This search looks for the biaxial strain in the (001) plane that gives CrPbO4 (Cmmm) an in-plane stress of 2.4 GPa, within 0.2 GPa. All runs use PBEsol in VASP 6.6.1. The choice is limited to -1, -0.5, +0.5 and +1 %. Runs at other settings are not possible.

At -1 %, the first calculation gives -2.6 GPa. Current value: too low. Since more stretching needs more tensile stress, the search moves toward +0.5 %. The run at +0.5 % gives 1.2 GPa.

A straight line through the last two runs reaches the target at about +0.97 %. The nearest available setting is +1 %. It gives 2.4 GPa. This is within the tolerance. The search ends here.